**Screening crystals that contain scandium by minimum direct gap**

The task is to find, among 11 crystals that contain scandium, a crystal whose minimum direct gap is 2.222 eV within 0.070 eV. Each candidate is calculated in turn with LDA, using GPAW 26.7.0.

Earlier calculations give the formation energy of each candidate:

```
candidate  structure  formation energy (eV/atom)
RbScS2          R-3m                       -1.91
Sc2GaInO6      P-3m1                       -2.82
Y6ScInN8        C2/m                       -1.83
LiScBr4         Cmmm                       -1.96
ScAlSe3         P3m1                       -1.27
Sc2Zn2S5       P-3m1                       -1.40
ScGaCu2S4      I-42m                       -0.97
ScInN2        P4/nmm                       -1.13
ScInN2          P3m1                       -1.06
ScInSe2       I4/mcm                       -0.97
ScNbPb2O6       Pmm2                       -2.62
```

Guide for the search: in earlier results for crystals that contain scandium, a higher formation energy mostly came with a smaller minimum direct gap.

First comes Sc2GaInO6, whose minimum direct gap is 2.327 eV. Too high, so we move to a higher formation energy. For ScNbPb2O6, with -2.62 eV/atom, the result is 2.259 eV. This is the crystal sought. It was found after two runs.